The aim of this series is to determine at which biaxial strain in the (100) plane the mean nearest-neighbour distance of Y6ScInN8 (P2/m) reaches 2.3743 Å, within 0.0010 Å. Calculations with r2SCAN in VASP are used to answer this. The available settings are limited to -1.5, -1, -0.5 and 0 %, and calculations at intermediate values are not possible.

The initial run was made at 0 % and produced 2.3908 Å. It is established that stretching a crystal usually moves its atoms apart. Given that the value so far is too high, the next setting to examine is −1 %, and its result is 2.3746 Å. The search is therefore complete, having required two runs in total.